I want the biaxial strain in the (0001) plane at which IrRu3 (P3m1) has a mean nearest-neighbour distance of 2.601 Å, to within 0.001 Å. To find it, I run PBEsol calculations in VASP. Runs are only possible at -3.6, -2.4, -1.2 and 0 %.

Starting at 0 %, I get 2.631 Å. The result is too high. I know that stretching a crystal usually moves its atoms apart, so the next setting is -2.4 %. It gives 2.618 Å.

Since the last step helped but did not reach the target, I go further, to -3.6 %. The result is 2.601 Å. I am now within the tolerance of the target and stop after three runs.

The table below lists every run I made, in the order I made them.

```
strain (%),mean nearest-neighbour distance (Å)
0,2.631
-2.4,2.618
-3.6,2.601
```